## Exercise: finding a wanted phonon-limited resistivity at 300 K among crystals that contain niobium

Problem: which of 13 crystals that contain niobium has a phonon-limited resistivity at 300 K of 8.08 μΩ cm, within 0.90 μΩ cm? We calculate the phonon-limited resistivity at 300 K one candidate at a time, with PBEsol in the unnamed plane-wave code. We already know the Fermi velocity for every candidate from earlier calculations. They are collected in the following table.

\begin{tabular}{lr}
\hline
candidate & mean Fermi velocity (×10⁵ m/s) \\
\hline
NbWC2 (Imm2) & 3.4 \\
NbGa3 (I4/mmm) & 3.5 \\
Nb3Mo (Fm-3m) & 5.9 \\
TaNb (Cmmm) & 5.4 \\
TaNb2 (I4/mmm) & 4.9 \\
NbAlCuRh (P4mm) & 4.0 \\
NbWMo2 (Cmmm) & 7.2 \\
NbAl (I4\_1/amd) & 4.4 \\
TaNbW2 (Cmm2) & 5.9 \\
HfNbSi (P3m1) & 4.5 \\
Ta3Nb (P4/mmm) & 5.2 \\
TiNbMo2 (P2/m) & 3.9 \\
NbWMo (I4mm) & 8.1 \\
\hline
\end{tabular}

Earlier results give us a guide for crystals that contain niobium. In them, the Fermi velocity and the phonon-limited resistivity at 300 K mostly move in opposite directions. So a higher Fermi velocity points to a lower phonon-limited resistivity at 300 K.

The search begins with HfNbSi, which gives 28.71 μΩ cm. Too high. Next comes NbWMo, with a higher Fermi velocity of 8.1 ×10⁵ m/s. It yields 3.81 μΩ cm. From the last two points, a straight line predicts a Fermi velocity of roughly 7.5 ×10⁵ m/s. The nearest remaining crystal is NbWMo2, with 7.2 ×10⁵ m/s. It yields 4.81 μΩ cm. That value is too low. A lower Fermi velocity should help, so we try TaNbW2 (5.9 ×10⁵ m/s). The result is 7.66 μΩ cm. This is within the tolerance. So this crystal is the one we were looking for.